Search among 14 crystals that contain lanthanum for a mean nearest-neighbour distance of 1.7472 Å, within 0.0300 Å. Each mean nearest-neighbour distance is calculated separately, with PBEsol in Quantum ESPRESSO. The table gives the mean atomic mass, known for all candidates.

| candidate | structure | mean atomic mass (u) |
|---|---|---|
| LaFeO3 | R-3c | 48.6 |
| LaNbSe4 | C2/c | 91.3 |
| LaAlO3 | I4/mcm | 42.8 |
| La2NiO4 | I4/mmm | 57.2 |
| LaRu2Si2 | I4/mmm | 79.4 |
| La4S3O3 | P2/m | 70.0 |
| LaScO3 | cubic perovskite | 46.4 |
| La2Si2O7 | P2_1/m | 40.5 |
| La2WO6 | I-42m | 62.0 |
| NaLaTi2O6 | P4/mmm | 35.4 |
| LaMg2TaO6 | C2/m | 46.4 |
| La2AlInO6 | R-3 | 51.6 |
| SrLa3 | Cu3Au type | 126.1 |
| La2AlSi | Amm2 | 83.2 |

For crystals that contain lanthanum, a higher mean atomic mass mostly goes with a larger mean nearest-neighbour distance. We use this to pick the next candidate.

Start with LaRu2Si2. Result: 2.5444 Å. Too high. Next comes a crystal with a lower mean atomic mass, La2Si2O7 (40.5 u). Result: 1.7620 Å. The result is within the tolerance. The search ends with this crystal.